We want the share of S replaced by Se that brings the mean nearest-neighbour distance of CdS (zinc blende) to 2.606 Å, give or take 0.006 Å. Calculations with PBE, run in VASP 6.6.1, are used to find it. The set-up allows 0, 25, 50, 75 and 100 % only, so any answer has to come from one of these.

A first calculation at 100 % comes out at 2.685 Å. Value too high on the first run, at the limit of the range. With only one side left to try, 75 % is the obvious next step. It returns 2.624 Å. The change was in the right direction but too small, so 50 %, further along, is tried next. It gives 2.606 Å. Inside the tolerance, so no further runs are needed. Three runs in all.